The task: find the share of As replaced by P at which the lattice parameter c of ThAsTe (P4/nmm) comes to 8.8415 Å, within 0.0080 Å. The runs use r2SCAN in the unnamed code. We may pick from 0, 25, 50, 75 and 100 %. No other setting can be run.

The search begins at 50 %, with a result of 8.7994 Å. The result is too low. One run says nothing about direction. So 75 % is tried. The result is 8.7570 Å. A straight line through the last two runs reaches the target near 25 %. The closest available setting is 25 %. It gives 8.8193 Å. Draw a straight line through the last two results. It hits the target at about 7 %. We run the nearest setting, 0 %, and get 8.8592 Å. The search ends without a match. Settings 0 % and 25 % are neighbours, and 8.8415 Å falls between their results. Both miss the tolerance. Of the two, 0 % comes closest at 8.8592 Å. Linear interpolation puts the target near 11 %.